### Finding the strain along [001] under uniaxial stress at which BN (zinc blende) reaches a target mean nearest-neighbour distance

We look for the strain along [001] under uniaxial stress that brings the mean nearest-neighbour distance of BN (zinc blende) to 1.570 Å (tolerance 0.001 Å), calculating with PBE in VASP 6.6.1. Keep in mind that runs are restricted to 0, +1.2, +2.4 and +3.6 %.

A first run at +3.6 % comes out at 1.583 Å.

We are too high at the moment. Since stretching a crystal usually moves its atoms apart, +2.4 % is the sensible next step. It comes out at 1.578 Å.

The last two runs, joined by a straight line, point to about +0.5 %. So the next run is at 0 %, the nearest setting available, and it gives 1.570 Å.

That is within the tolerance, so the search stops here.